Which of the crystals of space group I4/mmm has the wanted maximum zone-centre phonon frequency without LO shift

Which of 10 crystals of space group I4/mmm has a maximum zone-centre phonon frequency without LO shift of 686.3 cm⁻¹, within 20.0 cm⁻¹? The maximum zone-centre phonon frequency without LO shift is calculated with r2SCAN in the unnamed plane-wave code, one candidate at a time. From earlier calculations, the mean nearest-neighbour distance is known for every candidate:

```
candidate  mean nearest-neighbour distance (Å)
Ag3Pd                                    2.853
SrRu2As2                                 2.606
Sc3In2N5                                 2.249
YIr2Si2                                  2.539
ThNi2Si2                                 2.489
PtRhRu2                                  2.685
YNi2Ge2                                  2.494
Ti2N2O                                   1.884
Hf2WC3                                   2.220
Th2SeN2                                  2.558
```

Earlier results for crystals of space group I4/mmm show that those with a larger mean nearest-neighbour distance mostly have a lower maximum zone-centre phonon frequency without LO shift, and this guides the choice. For the first candidate, YNi2Ge2, the result is 259.2 cm⁻¹. Ti2N2O follows, as its mean nearest-neighbour distance of 1.884 Å is smaller and the last result was too low. The result is 777.3 cm⁻¹. Since the result is too high, Hf2WC3 is chosen for its larger mean nearest-neighbour distance (2.220 Å). It gives 693.7 cm⁻¹. This matches the target of 686.3 cm⁻¹ within the tolerance, and after three runs the crystal sought has been found.